We search 16 crystals of space group Imm2 for a band gap of 2.0 eV within 0.1 eV, computing one candidate at a time with PBEsol in Quantum ESPRESSO 7.5. For each candidate you already know the mean atomic mass, as listed here.

```
candidate   mean atomic mass (u)
ZrSiGeSnO8                 36.55
Al3AsP2                    36.30
Ga2BP3                     40.53
Si2Ge3Sn                   65.46
Mg3ZnF8                    24.19
FeCoPt                    103.29
In3AsPN                    77.39
MnZnCdTe3                 102.59
Ba3SrNi4O8                 53.90
NbSi2Ge2C                  51.06
Sc2Al2GaN5                 28.36
Ag7AuSn                   118.97
CaMgTi2O6                  25.61
Zn3Be2O5                   29.42
TaNbCrN3                   61.31
CsRbO2                     62.59
```

Among crystals of space group Imm2, those with a higher mean atomic mass mostly have a smaller band gap in earlier results, and this guides our choice.

For Mg3ZnF8, the first candidate, you obtain 5.3 eV.

That is too high, so the next candidate has a higher mean atomic mass: MnZnCdTe3, with 102.59 u. It gives 0.3 eV.

From a linear estimate, the target sits at a mean atomic mass of about 75.93 u. In3AsPN, with 77.39 u, is the nearest candidate left and gives 0.0 eV.

The result for In3AsPN moves away from the target, against the rule of thumb, so the mean atomic mass is not all that counts. The search continues. Since the value falls short of the target, ZrSiGeSnO8 comes next, with a lower mean atomic mass of 36.55 u. It gives 2.0 eV.

That matches the target of 2.0 eV, and the search ends after four runs.